### Finding a target defect formation energy among point defects in crystals that contain bismuth

The task was to find a crystal with a defect formation energy of −0.299 eV, within 0.070 eV, among 9 point defects in crystals that contain bismuth. Calculations used PBE+D3(BJ) in VASP 6.6.1, one crystal after another.

Earlier work had computed the maximum shift of a host atom for all candidates. The values follow.

| candidate | crystal structure | defect | max. shift of a host atom (Å) |
|---|---|---|---|
| Bi4Se3 | R-3m | Bi vacancy (next to 3 Bi and 3 Se), cell of 27 atoms | 0.31 |
| BiSb3Te4S2 | R3m | Sb vacancy (site 2 of 3), cell of 29 atoms | 0.23 |
| CuBiSCl2 | Cmcm | Bi interstitial, cell of 31 atoms | 1.57 |
| BiSb3Te6 | R3m | Te vacancy (site 3 of 6), cell of 29 atoms | 0.39 |
| BiSbTeSe2 | R3m | Bi-on-Sb antisite, cell of 35 atoms | 0.09 |
| BiSb3Te5Se | R3m | Sb vacancy (site 2 of 3), cell of 29 atoms | 0.15 |
| MnBi2Te4 | R-3m | Te vacancy (next to 3 Bi), cell of 27 atoms | 0.22 |
| BiTeI | P3m1 | I-on-Te antisite, cell of 27 atoms | 0.12 |
| Bi5SbTe8Se | Cm | Te-on-Bi antisite (site 4 of 5), cell of 30 atoms | 0.12 |

For point defects in crystals that contain bismuth, earlier data linked maximum shift of a host atom and defect formation energy. A larger maximum shift of a host atom mostly came with a higher defect formation energy. That guided which candidate we tried.

The first candidate was the Bi interstitial in CuBiSCl2. Its defect formation energy came out as 3.213 eV.

This was too high. We picked the Bi-on-Sb antisite in BiSbTeSe2, with a smaller maximum shift of a host atom of 0.09 Å. The result was −0.309 eV.

The Bi-on-Sb antisite in BiSbTeSe2 met the target with −0.309 eV. We stopped after two runs.